Search over share of Co replaced by Al for a set lattice parameter a in CoSi (P2_13)

This brief seeks the share of Co replaced by Al that brings the lattice parameter a of CoSi (P2_13) to 4.4179 Å within 0.0030 Å, using PBEsol in the unnamed code. No settings other than 0, 3.12, 6.25 and 12.5 % are available for calculation.

The first run, at 0 %, gives 4.3856 Å. An extreme setting was tried first and gave too low a value. The remaining options all lie on one side, so 6.25 % comes next: 4.4165 Å. That is close enough to 4.4179 Å, and the search finishes here.